Among 9 crystals of space group R-3m that contain oxygen, the aim was a volume per atom of 10.2 Å³ to within 0.2 Å³. Each candidate was calculated in turn with MACE-MPA-0 in MACE 0.3.16. Each candidate's mean atomic mass, known beforehand, is listed here.

| candidate | mean atomic mass (u) |
|---|---|
| MgPtO2 | 62.85 |
| Sr2SO | 55.82 |
| ZnCoO2 | 39.08 |
| Ba3P2O8 | 46.30 |
| MgPdO2 | 40.68 |
| MgNiO2 | 28.75 |
| CuRhO2 | 49.61 |
| Sc2AsO | 45.21 |
| MgZnO2 | 30.42 |

Earlier results for crystals of space group R-3m that contain oxygen showed that those with a higher mean atomic mass mostly had a larger volume per atom, and this guided the choice.

The search began with Sr2SO, at 22.2 Å³. Since the result was too high, we chose MgNiO2, with a lower mean atomic mass of 28.75 u. It gave 9.7 Å³. The linear estimate pointed to a mean atomic mass of about 29.83 u. Among the remaining candidates, MgZnO2 was nearest with 30.42 u, and it gave 9.9 Å³. This was too low, so the next candidate had a higher mean atomic mass: ZnCoO2, at 39.08 u. It gave 10.2 Å³. This was the crystal being looked for, and the search ended there.